This search looked for the strain along [0001] under uniaxial stress at which ZnO (wurtzite) had a phonon-limited electron mobility at 300 K along the stress of 255.01 cm²/(V s), within 2.00 cm²/(V s). All runs used PBEsol in Quantum ESPRESSO 7.5. For the mobility, the bands were fitted to HSE06 in VASP, and the electron–phonon couplings come from a GGA in Quantum ESPRESSO. Only the settings 0, +0.75, +1.5 and +2.25 % were accessible to the calculations.

We started at +2.25 %, which gave 299.75 cm²/(V s). The first result, obtained at the end of the available range, was too high. Only one direction was left to search, and +1.5 % was tried next. It gave 284.29 cm²/(V s).

The last two runs, joined by a straight line, pointed to about +0.08 %. The next run was therefore made at 0 %, the nearest available setting, and gave 254.48 cm²/(V s). This was within the tolerance, and the search ended there.